For CdGeP2 (I-42d), we search for the share of P replaced by As that gives a density of 4.69 g/cm³ within 0.05 g/cm³. The runs use r2SCAN in the unnamed code. Calculations are available only at 0, 25, 50, 75 and 100 %.

At 0 %, the result is 4.57 g/cm³. The search began at an end of the available settings. That result falls short of the target. The next candidate is 50 %, on the only side left. It yields 5.07 g/cm³. Since the target lies between the runs at 0 % and 50 %, we choose 25 %. It gives 4.83 g/cm³. No setting meets the tolerance. The target of 4.69 g/cm³ lies between the results for 0 % and 25 %, two neighbouring settings. The closer one is 0 %, with 4.57 g/cm³. A straight line between the two results reaches the target near 12 %.